Search for a specified band gap in crystals of space group I4_1/a that contain oxygen

Using PBEsol in the unnamed plane-wave code, we calculate the band gap of 10 crystals of space group I4_1/a that contain oxygen one by one until a value of 3.75 eV, within 0.20 eV, is found. Values of formation energy for all candidates, known from earlier calculations, are collected in the table below.

| candidate | formation energy (eV/atom) |
|---|---|
| Cu2PdO4 | -0.488 |
| Cu2PtO4 | -0.477 |
| NiCu2O4 | -0.600 |
| NbBiO4 | -2.163 |
| LuNbO4 | -3.199 |
| YNbO4 | -3.245 |
| ZnMoO4 | -1.755 |
| ScNbO4 | -3.129 |
| LaNbO4 | -3.203 |
| SrAu2O4 | -1.175 |

Earlier results for crystals of space group I4_1/a that contain oxygen link a higher formation energy to a smaller band gap in most cases, and the candidates are chosen accordingly.

For Cu2PdO4, the first candidate, the band gap comes out as 0.00 eV. The value is too low. We therefore turn to ScNbO4, whose formation energy is lower at -3.129 eV/atom, and obtain 3.36 eV. Since the result falls short of the target, the next candidate has a lower formation energy. This is YNbO4 (-3.245 eV/atom), which gives 3.85 eV. With a result matching 3.75 eV, this crystal is the one sought, identified after three runs.